## Which of the crystals of space group Pmm2 reaches the wanted effective electron mass

The question here is which of 11 crystals of space group Pmm2 has an effective electron mass of 0.28 mₑ, within 0.05 mₑ. The effective electron mass is calculated for one candidate at a time with PBEsol in GPAW 26.7.0.

Each candidate's band gap has been calculated before, and the table below summarizes these results.

```
candidate      band gap (eV)
MgZnHg2Te4             0.303
Mg2HfTiO6              2.617
TiPbBi2O6              1.290
Ba4ZrTi2SnO12          2.711
KTi2BiO6               2.595
BaSrHfTiO6             2.504
Ba2ZrTiO6              2.350
Cd4TeS3                0.392
Zn3HgTe2Se2            0.306
Mg4TeSe2S              1.728
MgZnTeSe               1.217
```

Earlier results for crystals of space group Pmm2 indicate that a larger band gap mostly goes with a larger effective electron mass, and the workflow uses this to choose among the candidates.

The first candidate is Zn3HgTe2Se2, whose effective electron mass comes out as 0.04 mₑ.

With the last result too low, Cd4TeS3 is chosen next for its larger band gap of 0.392 eV. Its calculation gives 0.08 mₑ.

This is too low, so the next candidate should have a larger band gap. The choice is MgZnTeSe, whose band gap is 1.217 eV, and it gives 0.14 mₑ.

Since the result lies below the target, a crystal with a larger band gap is taken next: TiPbBi2O6, at 1.290 eV, which gives 0.56 mₑ.

After four runs, the workflow stops without a crystal that meets the target of 0.28 mₑ. The results and the search rule both point to a band gap between 1.217 eV and 1.290 eV, but no candidate left untried lies there. Of the crystals computed, MgZnTeSe came nearest, with 0.14 mₑ.